The question was which of 11 crystals that contain cobalt had a density of states near the Fermi level of 0.52 states/eV per atom, within 0.03 states/eV per atom. We calculated the density of states near the Fermi level one candidate at a time, with LDA in SIESTA 5.4.2. A prior relaxation with PBEsol supplied the crystal structures.

The mean atomic mass was already known for every candidate. It is listed below.

```json
[
  {"candidate": "Al2CoCu", "structure": "Heusler", "mean atomic mass (u)": 44.11},
  {"candidate": "MnCoGe2", "structure": "C2/m", "mean atomic mass (u)": 64.78},
  {"candidate": "Co2RuSi3", "structure": "P4/mmm", "mean atomic mass (u)": 50.53},
  {"candidate": "Co5Cu3", "structure": "Fmm2", "mean atomic mass (u)": 60.66},
  {"candidate": "CoIr2", "structure": "CdI2 type", "mean atomic mass (u)": 147.79},
  {"candidate": "VCo2Sn", "structure": "Heusler", "mean atomic mass (u)": 71.88},
  {"candidate": "Fe2CoNi4Pd", "structure": "Pmmm", "mean atomic mass (u)": 63.98},
  {"candidate": "CoSe", "structure": "NiAs type", "mean atomic mass (u)": 68.95},
  {"candidate": "CoNiSi2", "structure": "Pmm2", "mean atomic mass (u)": 43.45},
  {"candidate": "MnFe4Co", "structure": "Pm", "mean atomic mass (u)": 56.21},
  {"candidate": "CrCoTeSe", "structure": "P3m1", "mean atomic mass (u)": 79.38}
]
```

We relied on a trend seen in crystals that contain cobalt. Where the mean atomic mass was higher, the density of states near the Fermi level was mostly higher too. The next candidate was picked on that basis.

First came VCo2Sn. Its density of states near the Fermi level was 1.48 states/eV per atom. This was too high. We picked CoNiSi2, with a lower mean atomic mass of 43.45 u. The result was 0.47 states/eV per atom. A straight line through the last two results put the target at a mean atomic mass of about 44.86 u. Of the crystals left, Al2CoCu came nearest, with 44.11 u. It gave 0.51 states/eV per atom. That was within the tolerance, so this crystal was the one sought. No more crystals were tried.